I looked for a crystal with a surface energy of 0.64 J/m², within 0.04 J/m², among 12 films that contain indium, working through them one at a time with SevenNet-l3i5+D3(BJ) in SevenNet 0.13.0.

From earlier calculations, the mean nearest-neighbour distance of each candidate is already known, as the table below shows.

\begin{tabular}{lrrr}
\hline
candidate & crystal structure & film & mean nearest-neighbour distance (Å) \\
\hline
In2S3(10-11) & R-3c & 8.2 Å & 2.55 \\
GaInAsP(100) & Pmn2\_1 & 8.3 Å & 2.42 \\
Ga3InAs4(010) & Cm & 10.2 Å & 2.47 \\
GaInS3(11-20) & R3c & 12.7 Å & 2.31 \\
In2AsP(11-20) & R3m & 4.3 Å & 2.55 \\
InAs(110) & zinc blende & 12.9 Å & 2.65 \\
AlInCdO4(11-20) & R3m & 6.7 Å & 1.97 \\
GaInO3(0001) & R-3 & 9.4 Å & 2.00 \\
In3SbAs2(11-20) & P3m1 & 6.6 Å & 2.69 \\
ScInO3(0001) & R-3 & 14.5 Å & 2.08 \\
ScZnInO4(11-20) & R3m & 8.6 Å & 2.00 \\
InGaZnO4(11-20) & R3m & 8.3 Å & 1.96 \\
\hline
\end{tabular}

For films that contain indium, earlier results show the mean nearest-neighbour distance and surface energy mostly move in opposite directions: where the mean nearest-neighbour distance is larger, the surface energy is mostly lower. That guided the choice.

I started with In3SbAs2(11-20), whose surface energy came out at 0.55 J/m².

This was too low, which called for a smaller mean nearest-neighbour distance. I chose InAs(110) at 2.65 Å, and the result was 0.62 J/m².

That matches 0.64 J/m², so this crystal is the one the search was after.